Search over shear strain between [110] and [001] for a target mean nearest-neighbour distance of TiO2 (P4_2/mnm)

Calculations with vdW-DF in SIESTA are used to find the shear strain between [110] and [001] at which the mean nearest-neighbour distance of TiO2 (P4_2/mnm) comes to 1.9698 Å, within 0.0009 Å. Runs are possible at 0, +1.8, +3.6 and +5.4 % and at no other settings.

A first run was made at 0 %, giving 1.9763 Å. Since the first run, at an extreme setting, gave a value that was too high, the settings on one side only are left. The next run is made with +3.6 %, giving 1.9669 Å.

Drawing a straight line through the last two results gives about +2.5 % for the target. At +1.8 %, the nearest setting available, 1.9715 Å was found. The target of 1.9698 Å lies between the results for +1.8 % and +3.6 %, which are neighbouring settings, but neither result is within the tolerance. The closest result, 1.9715 Å, is obtained with +1.8 %. A straight line between the two results reaches the target at about +2.5 %.